Progress on adjusting share of Cu replaced by Pd to bring the lattice parameter c of Cu4Ag3Pt (Pmm2) to a target value

For Cu4Ag3Pt (Pmm2), the task is to tune the share of Cu replaced by Pd until the lattice parameter c is 7.5728 Å, within 0.0100 Å. Each setting is calculated with PBEsol in VASP. Only the settings 0, 6.25, 12.5 and 25 % are available for runs.

The search begins at 0 %, with a result of 7.3851 Å. The first run already used the setting at the end of the range, and its value came out too low. Only settings on one side remain, so the next run used 6.25 %, which gave 7.3909 Å. The last step went the right way but not far enough, so the next run is at 12.5 %, further on. It gives 7.5677 Å. This lies close enough to the target value of 7.5728 Å, so no further runs are needed.